Our question is this: which biaxial strain in the (001) plane brings the volume per atom of Fe4Ni3Pt (C2/m) to 11.81 Å³, to within 0.02 Å³? To find out, we run calculations with PBEsol in VASP. For this question, the runs are limited to -1, 0, +1 and +2 %. Other settings cannot be computed here.

The first run, at -1 %, gives 11.33 Å³. The value so far is too low. Since stretching a crystal usually gives it more volume, the next run uses +1 %, and it gives 11.65 Å³. The linear estimate from the last two runs is about +2.0 %. The closest setting we can use is +2 %, which gives 11.81 Å³. So the answer is +2 %, where the value is 11.81 Å³. That took three runs in all.

Below you will find all of the runs above, listed in the order in which they were done.

```
strain (%)  volume per atom (Å³)
-1                         11.33
1                          11.65
2                          11.81
```